Screening crystals of 5 elements for a given longitudinal speed of sound

Using MACE-MPA-0 in MACE, the longitudinal speed of sound is calculated for candidates from a set of 10 crystals of 5 elements, one after another, until one reaches 6.787 km/s within 0.100 km/s. Values of the mean nearest-neighbour distance for the candidates are known from earlier calculations and are collected below.

| candidate | structure | mean nearest-neighbour distance (Å) |
|---|---|---|
| LuScTaNbO8 | P2 | 1.975 |
| Sc4HfSi2GeO14 | Cm | 1.797 |
| ZrHfCo3NiSi4 | P2 | 2.370 |
| MgZnAlCuTe4 | I-4 | 2.668 |
| Mn6ZnHgCN | P4mm | 2.114 |
| NaTaNbAgO6 | R3 | 2.029 |
| Cs2NaLiSiO4 | P1 | 2.074 |
| TiSi2GeN4O2 | P1 | 1.726 |
| Cu2HgSnSeS3 | Cm | 2.391 |
| LaNbAlPbO6 | F-43m | 2.103 |

Earlier results for crystals of 5 elements indicate that the mean nearest-neighbour distance and the longitudinal speed of sound mostly move in opposite directions. Candidates with a larger mean nearest-neighbour distance are therefore expected to have a lower longitudinal speed of sound.

The calculation for Cu2HgSnSeS3, the first candidate, gives 3.805 km/s. This is too low, so the next candidate should have a smaller mean nearest-neighbour distance: TiSi2GeN4O2, with 1.726 Å. It gives 6.742 km/s. This crystal meets the target of 6.787 km/s within the tolerance, and the search ends after two runs.